# Exercise: finding a target minimum direct gap among crystals of space group I4/m

Among 9 crystals of space group I4/m, which one has a minimum direct gap of 4.22 eV, to within 0.04 eV? Each candidate is calculated in turn with HSE06, using VASP 6.6.1. The crystal structures had been relaxed with PBE before these calculations were carried out. For every candidate, the mean atomic mass is already known and is given in the following table.

| candidate | mean atomic mass (u) |
|---|---|
| Ca2ZrTiO6 | 31.52 |
| Sr2ScNbO6 | 40.91 |
| Sr2ZrTiO6 | 41.03 |
| PbTiO3 | 60.61 |
| Sr2HfTiO6 | 49.76 |
| Sr2ZrHfO6 | 54.09 |
| Ca2ScNbO6 | 31.40 |
| TiSnPb2O6 | 67.70 |
| B2Te5 | 94.23 |

Among crystals of space group I4/m, a higher mean atomic mass has mostly gone with a smaller minimum direct gap in earlier results. This helps us decide which candidate to try.

1. For Ca2ZrTiO6, the first candidate, the calculated minimum direct gap is 4.43 eV.
2. The result is above the target, so we move to a crystal with a higher mean atomic mass. We choose Sr2ScNbO6 (40.91 u), which gives 4.51 eV.
3. This result for Sr2ScNbO6 goes against the rule of thumb, moving away from the target. The mean atomic mass is evidently not the only factor, so the search goes on. To bring the value down, we pick a crystal with a higher mean atomic mass: Sr2HfTiO6, at 49.76 u. This gives 4.20 eV.

The target of 4.22 eV is met within the tolerance, so this is the crystal we wanted.